Locating the biaxial strain in the (0001) plane at which SiGe2Sn (R3m) attains a target density

At which biaxial strain in the (0001) plane does SiGe2Sn (R3m) attain a density of 5.16 g/cm³ (tolerance 0.01 g/cm³)? This is addressed with LDA calculations performed in CP2K 2026.2. Calculations are available only at the following settings: -0.8, 0, +0.8 and +1.6 %.

An initial run at 0 % gives 5.10 g/cm³. The result so far is too low. Given that stretching a crystal usually lowers its density, -0.8 % is chosen next and yields 5.16 g/cm³. This agrees with the target within the tolerance. The search ends after two runs.